**Finding the biaxial strain in the (0001) plane that gives PtTe (R-3m) a chosen Fermi velocity**

For PtTe (R-3m), I searched for the biaxial strain in the (0001) plane that gives a Fermi velocity of 7.75 ×10⁵ m/s within 0.01 ×10⁵ m/s, using calculations with PBE in FLEUR MaX-R8.1. The crystal structures used here had already been relaxed with rev-vdW-DF2. My calculations are limited to the settings 0, +0.5, +1 and +1.5 %.

For a starting point I chose +1.5 %. This gave 7.65 ×10⁵ m/s. I began with the extreme setting, but the value it gave was too low. All remaining settings lay on one side of it. With +1 % I obtained 7.69 ×10⁵ m/s. The value was getting closer but had not reached the target yet. I therefore tried 0 %, a bit further on, which gave 7.75 ×10⁵ m/s. The result is within the tolerance, which ended the search after three runs.

Here are all the runs described above, in the order in which I carried them out.

```
strain (%)	mean Fermi velocity (×10⁵ m/s)
1.5	7.65
1	7.69
0	7.75
```